The question was which of 12 crystals that contain niobium has a formation energy of -0.51 eV/atom, within 0.08 eV/atom. I calculated the formation energy one candidate at a time with PBEsol in Quantum ESPRESSO.

Earlier calculations already give the mean nearest-neighbour distance of every candidate, listed below.

```
candidate	mean nearest-neighbour distance (Å)
NbMoN2 (Cm)	2.1695
ZrNbPb2O6 (P4/mmm)	2.1984
Ta2NbCN2 (Amm2)	2.0893
TiNbW2O8 (Pmmm)	1.9778
NbC (rock salt)	2.2236
NbPO5 (P4/nmm)	1.6040
ZrHfNbGeO8 (Pm)	1.9813
Nb2Cu3Ag (P3m1)	2.6514
Li2NbOsO6 (R-3)	1.9514
NbMo3C2N2 (P3m1)	2.1695
HfNb2CN2 (Immm)	2.1967
ZrNbSiGe (Pmmm)	2.6484
```

To choose, I relied on what earlier results show for crystals that contain niobium: where the mean nearest-neighbour distance is larger, the formation energy is mostly higher too.

The first candidate was HfNb2CN2, and its formation energy came out as -1.25 eV/atom.

That is too low, so the next candidate needed a larger mean nearest-neighbour distance: NbC, with 2.2236 Å. It gave -0.64 eV/atom.

To bring the value up, I chose ZrNbSiGe, with a larger mean nearest-neighbour distance of 2.6484 Å, and it gave -0.47 eV/atom.

This one fits, and the search ended after three runs.